The task is to find the pressure at which LaScAl2O6 (P4/mmm) has a volume per atom of 9.94 Å³, within 0.02 Å³. The calculations are carried out with CHGNet 0.3.0 in the chgnet package. The set of available settings is limited to 0, 3, 6 and 9 GPa.

We start at 0 GPa, which gives 10.35 Å³. At this stage the value is too high. We know that pressure lowers the volume per atom, so we move to 6 GPa and obtain 10.07 Å³. A linear estimate from the last two runs puts the target at about 8.8 GPa. The nearest setting we can use is 9 GPa, giving 9.94 Å³. This result is close enough to the target, so no further runs are needed.